# Density of Ti (hcp) as a function of biaxial strain in the (0001) plane

We look for the biaxial strain in the (0001) plane at which Ti (hcp) has a density of 4.680 g/cm³. A deviation of up to 0.010 g/cm³ is accepted. Each run is an r2SCAN calculation with the unnamed plane-wave code. Runs can be done at -1.5, 0, +1.5 and +3 % and nowhere else. Any answer has to come from one of these settings.

Run 1 is at +1.5 % and gives 4.512 g/cm³.

The search stands at a value that is too low. It is known that stretching a crystal usually lowers its density. Following that, the next setting is -1.5 %. It gives 4.682 g/cm³.

This value is close enough to the target of 4.680 g/cm³. The search took two runs.

Interpolated between the runs, the setting for exactly 4.680 g/cm³ is about -1.46 %.